We search 12 films with (001) faces for one with a net spin moment per atom of 1.82 μB, within 0.05 μB, and calculate each candidate in turn with PBEsol in the unnamed code. Previous calculations supply the mean nearest-neighbour distance for all candidates. We list them here.

```
candidate        crystal structure                     film  mean nearest-neighbour distance (Å)
Fe2Ni(001)                  I4/mmm                   22.2 Å                               2.4375
FeMoSi2(001)                  P2_1                    4.7 Å                               2.3824
Na2LiNi3O6(001)                P-1                   18.6 Å                               1.9562
NbNiO4(001)                   P2/c                    7.5 Å                               1.8497
NiPd(001)                     C2/m                    8.6 Å                               2.4937
HfVO4(001)                  P2_1/c                   10.2 Å                               1.8786
Sr2CrO4(001)                I4/mmm                   18.8 Å                               2.0814
SrNiO2(001)                   Cmcm                    7.4 Å                               2.0012
MnCoMoB4(001)                    –  12 Å, Mn at the surface                               1.9366
Co3Ni(001)                       –  14 Å, Ni at the surface                               2.4161
Ba2CuP2O8(001)                C2/m                   19.8 Å                               1.7371
CuWO4(001)                    P2/c                   10.0 Å                               1.8336
```

For films with (001) faces, earlier results link a larger mean nearest-neighbour distance to a larger net spin moment per atom in most cases, and we pick candidates accordingly.

Our first calculation, for HfVO4(001), yields 0.17 μB. Since the value is too low, we try Fe2Ni(001), which has a larger mean nearest-neighbour distance (2.4375 Å). It gives 1.84 μB. This crystal meets the target of 1.82 μB, so the search ends after two runs.